Among 11 crystals of space group P3m1 that contain phosphorus, is there one whose basal-plane lattice thermal conductivity at 300 K comes to 50.20 W/(m K), within 1.00 W/(m K)? The basal-plane lattice thermal conductivity at 300 K of each candidate is worked out in turn, using PET-MAD-S 1.6 in UPET. Here are the candidates alongside their transverse speed of sound, as found in earlier calculations.

```
candidate	transverse speed of sound (km/s)
AlGa5As2P4	3.281
Ga3SbAsP	2.755
Al3SbAsP	3.185
ScAlP2	2.679
AlIn2AsP2	2.697
GaIn5P6	2.660
In6SbAs3P2	2.195
B3SbAsP	4.678
Ga2InP3	3.087
AlIn5As2P4	2.499
Al3Ga3AsP5	3.701
```

The choice is guided by what earlier results show for crystals of space group P3m1 that contain phosphorus: those with a higher transverse speed of sound mostly also have a higher basal-plane lattice thermal conductivity at 300 K.

The search opens with AlGa5As2P4, and the result is 32.99 W/(m K). The result falls short, pointing to a crystal with a higher transverse speed of sound. We take Al3Ga3AsP5, at 3.701 km/s, and obtain 49.69 W/(m K). With that result, the search has found its crystal, after two runs.